The task is to find the pressure that gives KLaZrNbO6 (F-43m) a lattice parameter a of 8.18 Å, to within 0.01 Å. The runs use SevenNet-0 in SevenNet. Calculations are available only at the following settings: 0, 2.5, 5 and 10 GPa.

We start at 0 GPa and obtain 8.26 Å. The value so far is too high. Since pressure usually shortens the lattice parameters, the next run moves to 2.5 GPa, which gives 8.21 Å. From the last two runs, a linear estimate gives about 4.0 GPa. The closest available setting, 5 GPa, yields 8.18 Å. This lies within the tolerance of the target, so the search ends after three runs.